We are looking for a crystal among 10 crystals that contain gallium whose volume per atom is 10.7 Å³, to within 0.3 Å³. Each candidate is calculated with PBE+U in VASP, one after the other. To guide the choice, the table gives the mean atomic mass of every candidate, which we already have.

```
candidate     structure  mean atomic mass (u)
MnGa3Fe2O9         Cmcm                    35
Eu3Ga2Co6         Im-3m                    86
Li2V3GaO8          P2/c                    26
Mn2GaFeO5      P6_3/mmc                    35
Ga4Ni3B3O15          P1                    29
Ga2Ni2Sb2O9        Pbam                    43
Eu4Ga8In8Cu3     P4/mmm                    99
Gd2Ga10Pt3       P4/mbm                   106
RbMnGaO4           Imm2                    39
Gd6Al8Ga8Pd7      Fm-3m                    85
```

Among crystals that contain gallium, a higher mean atomic mass has mostly gone together with a larger volume per atom in earlier results. That trend helps decide which candidate to try next.

The first candidate is Gd2Ga10Pt3, and its volume per atom comes out as 18.3 Å³.

That is too high, so the next candidate should have a lower mean atomic mass. We chose Ga2Ni2Sb2O9, whose mean atomic mass is 43 u, and it gives 13.6 Å³.

Since the value is too high, we picked Li2V3GaO8, which has a lower mean atomic mass of 26 u. The result is 10.7 Å³.

That matches the target of 10.7 Å³ within the tolerance, and the search ends after three runs.